Using VASP 6.6.1 with PBEsol, we search for the biaxial strain in its plane giving HfSeS (single layer) a minimum direct gap of 0.70 eV, within 0.02 eV. Only the settings 0, +0.8, +1.6 and +2.4 % are available for runs.

First, at 0 %: 0.59 eV. Because the first run already sat at one end of the range and came out too low, the search can only move to one side. With +0.8 %, the result is 0.70 eV. Since this falls within the tolerance, no further run is needed.